For CaH2O2 (P-3m1), the in-plane stress is to be brought to −2.016 GPa, within 0.200 GPa, by choosing the biaxial strain in the (0001) plane. Calculations with PBE+D3(BJ) in CP2K 2026.2 at different settings settle the question. Here the available settings are -1.5, -0.75, +0.75 and +1.5 %, and results exist for no others.

We begin at −0.75 % and obtain −1.016 GPa. We know that more stretching needs more tensile stress. With the value so far too high, this tells us to continue with −1.5 %, and that run yields −2.079 GPa. This meets the target of −2.016 GPa within the tolerance, which ends the search.